### Target volume per atom: a search through crystals of space group Fm-3m

Task: find which of 9 crystals of space group Fm-3m had a volume per atom of 14.14 Å³, within 0.60 Å³. The volume per atom was calculated with PBE in VASP, one candidate at a time. The table gives the known mean atomic mass of every candidate.

\begin{tabular}{lr}
\hline
candidate & mean atomic mass (u) \\
\hline
SrRh3 & 99 \\
TiMoSi6 & 39 \\
Y3V & 79 \\
HfO3 & 57 \\
Mn3Si & 48 \\
Bi3O & 161 \\
LiZn3 & 51 \\
Zr11Os4 & 118 \\
PtSb3 & 140 \\
\hline
\end{tabular}

Among crystals of space group Fm-3m, a higher mean atomic mass had mostly gone with a larger volume per atom in earlier results. The search was steered by this.

The first crystal calculated was Zr11Os4, with a result of 20.47 Å³.

Result too high. Moved to a lower mean atomic mass with Y3V (79 u): 26.29 Å³.

The run on Y3V did not follow the rule of thumb and took the result away from the target. Other factors besides the mean atomic mass were at work. The search went on. To bring the value down toward the target, a lower mean atomic mass was tried: TiMoSi6, at 39 u, which gave 14.13 Å³.

Its result lay within the tolerance, so this was the crystal looked for. The search ended after three runs.